# Band gap as a selection criterion within crystals of space group I4/mcm

We searched 12 crystals of space group I4/mcm for one with a band gap of 2.46 eV, to within 0.09 eV. Candidates were calculated one after the other with r2SCAN in VASP 6.6.1. For each candidate, the formation energy is already known from earlier calculations, as listed below.

| candidate | formation energy (eV/atom) |
|---|---|
| HgPbSe2 | -0.3204 |
| CdPbSe2 | -0.5728 |
| TiSb2 | -0.4214 |
| ZnSnO3 | -1.4163 |
| GaAgTe2 | -0.1213 |
| RbInTe2 | -0.9058 |
| ZnPbSe2 | -0.6001 |
| AlGaSe2 | -0.6795 |
| SrSnO3 | -2.5426 |
| CdTiO3 | -2.5044 |
| Al2Pt | -0.7201 |
| AgAuI2 | 0.0630 |

The choice is guided by earlier results for crystals of space group I4/mcm: those with a higher formation energy mostly have a smaller band gap. A first calculation for TiSb2 gives 0.00 eV. The value lies below the target. A crystal with a lower formation energy is therefore next: SrSnO3, whose formation energy is -2.5426 eV/atom. It gives 2.49 eV. SrSnO3 meets the target with 2.49 eV, after two runs.